Finding the biaxial strain in its plane that gives LaBr2 (single layer) a chosen mean nearest-neighbour distance

The goal is to find the biaxial strain in its plane that gives LaBr2 (single layer) a mean nearest-neighbour distance of 3.0987 Å, within 0.0040 Å. Calculations with PBE in SIESTA 5.4.2 are used for this. Runs are possible only at the following settings: 0, +1, +2 and +4 %.

The first run, at 0 %, gives 3.0762 Å. So far the result is too low. Since stretching a crystal usually moves its atoms apart, the next setting should be +1 %. The run with +1 % gives 3.0836 Å. I drew a straight line through the last two results. It meets the target at about +3.0 %. The nearest setting is +4 %, which gives 3.1091 Å. Following a straight line through the last two points, the target lies near +2.8 %. The next run is therefore at +2 %. It gives 3.0915 Å. No setting meets the target of 3.0987 Å. It falls between the results for +2 % and +4 %, which are neighbours. Both results miss the tolerance. The best choice is +2 %, which gives 3.0915 Å. Linear interpolation puts the target at about +2.8 %.

The next table summarizes the runs. Each row is one run, in the order it was made.

| strain (%) | mean nearest-neighbour distance (Å) |
|---|---|
| 0 | 3.0762 |
| 1 | 3.0836 |
| 4 | 3.1091 |
| 2 | 3.0915 |